For 11 films with (10-10) faces, HSE06@PBE calculations in GPAW determine the ionisation energy one crystal at a time until one matches 6.88 eV within 0.10 eV. A prior relaxation with PBEsol provides the crystal structures for these calculations. Each candidate already has a band gap from earlier calculations. The table collects these values.

<table>
<tr><th>candidate</th><th>crystal structure</th><th>film</th><th>band gap (eV)</th></tr>
<tr><td>Cs5RbCl6(10-10)</td><td>P-3m1</td><td>12.6 Å</td><td>4.469</td></tr>
<tr><td>BaCl2(10-10)</td><td>P-62m</td><td>20.8 Å</td><td>5.932</td></tr>
<tr><td>Al2InN3(10-10)</td><td>–</td><td>8 Å, In at the surface</td><td>1.567</td></tr>
<tr><td>GeC(10-10)</td><td>wurtzite</td><td>11.2 Å, H-capped</td><td>3.512</td></tr>
<tr><td>CdTe(10-10)</td><td>wurtzite</td><td>15.8 Å</td><td>1.843</td></tr>
<tr><td>PbSnS2(10-10)</td><td>R-3m</td><td>8.3 Å</td><td>0.878</td></tr>
<tr><td>MgSe(10-10)</td><td>wurtzite</td><td>18.3 Å</td><td>3.532</td></tr>
<tr><td>GaInO3(10-10)</td><td>P6_3/mmc</td><td>8.6 Å</td><td>2.686</td></tr>
<tr><td>Mg2ZnO3(10-10)</td><td>P-3m1</td><td>5.2 Å</td><td>2.858</td></tr>
<tr><td>Pb6SeS5(10-10)</td><td>P-3m1</td><td>3.6 Å</td><td>1.490</td></tr>
<tr><td>GaIn3N4(10-10)</td><td>–</td><td>12 Å, Ga at the surface</td><td>0.885</td></tr>
</table>

The search draws on a trend from earlier results: films with (10-10) faces with a larger band gap mostly have a higher ionisation energy.

For Pb6SeS5(10-10), the first candidate, the calculation yields 4.95 eV.

Since the value is too low, we move to a larger band gap and calculate MgSe(10-10) (3.532 eV), which yields 6.86 eV.

With this result inside the tolerance, the search is complete.